### Finding the biaxial strain in the (0001) plane at which SiGe3 (R-3m) reaches a target mean nearest-neighbour distance

To find the biaxial strain in the (0001) plane that gives SiGe3 (R-3m) a mean nearest-neighbour distance of 2.441 Å (within 0.001 Å), I ran a series of SevenNet-0 calculations in SevenNet 0.13.0. Only the following settings can be run: 0, +1, +2 and +3 %.

I started at +1 %, which gives 2.448 Å. The value so far is too high. Since stretching a crystal usually moves its atoms apart, the next setting to try is 0 %, which gives 2.441 Å. That is within tolerance of the target, so the search stops here.